Finding a crystal with a given density of states near the Fermi level among crystals that contain lead

Below, 10 crystals that contain lead are examined one at a time until one has a density of states near the Fermi level within 0.02 states/eV per atom of 0.31 states/eV per atom. Each density of states near the Fermi level is calculated with LAK in VASP 6.6.1. The structures used here are not relaxed with the same method. They were relaxed earlier with PBEsol.

For all candidates the mean atomic mass is already known. It is listed here.

| candidate | mean atomic mass (u) |
|---|---|
| LiZrPb2 (P4/nmm) | 128.1 |
| Si7Ge2Pb (R3m) | 54.9 |
| Si7Pb (R3m) | 50.5 |
| VPbO4 (Cmmm) | 53.7 |
| Li4HgRh2Pb (R3m) | 80.2 |
| CdSnPbTe4 (R3m) | 135.5 |
| ZnPbBi2 (P4/mmm) | 172.6 |
| CaCdPb (P-62m) | 119.9 |
| Nb3Pb (Pm-3n) | 121.5 |
| Cr4AlPbC2 (P-6m2) | 58.3 |

In earlier results for crystals that contain lead, the density of states near the Fermi level was mostly higher when the mean atomic mass was higher. The next candidate is chosen with this in mind.

For the first candidate, VPbO4, the density of states near the Fermi level comes out as 0.05 states/eV per atom.

Too low. Moving to a higher mean atomic mass, the search takes Cr4AlPbC2, at 58.3 u, which returns 0.30 states/eV per atom.

This crystal is the one the search was for. It took two runs to find it.